Tuning the density of AlGaInP3 (Cm) through the biaxial strain in the (100) plane

The question is at what biaxial strain in the (100) plane the density of AlGaInP3 (Cm) equals 3.621 g/cm³, give or take 0.005 g/cm³. Each run is a GFN1-xTB calculation in tblite. The available settings are -0.75, 0, +0.75 and +1.5 %, and no others.

The search begins at 0 %, with a result of 3.653 g/cm³. So far the result is too high. We know that stretching a crystal usually lowers its density. That points to +1.5 %, which gives 3.582 g/cm³. The last two runs, joined by a straight line, point to about +0.68 %. So the next run is at +0.75 %, the nearest setting available, and it gives 3.618 g/cm³. That matches 3.621 g/cm³ within the tolerance, so no more runs are needed.